Finding the biaxial strain in the (001) plane at which AgAuS (Cmcm) reaches a target volume per atom

Target: a volume per atom of 20.038 Å³ for AgAuS (Cmcm), within 0.010 Å³. Setting to vary: biaxial strain in the (001) plane. Each value is calculated with PBEsol in VASP. Only -0.75, 0, +0.75 and +1.5 % can be used as settings.

First run: 0 %. Result: 19.887 Å³. The current result is too low. We know that stretching a crystal usually gives it more volume. So we move to +0.75 %. The result there is 19.972 Å³. The linear estimate from the last two runs is about +1.33 %. We take +1.5 %, the closest available setting. The result is 20.043 Å³. That is close enough to 20.038 Å³. We stop here.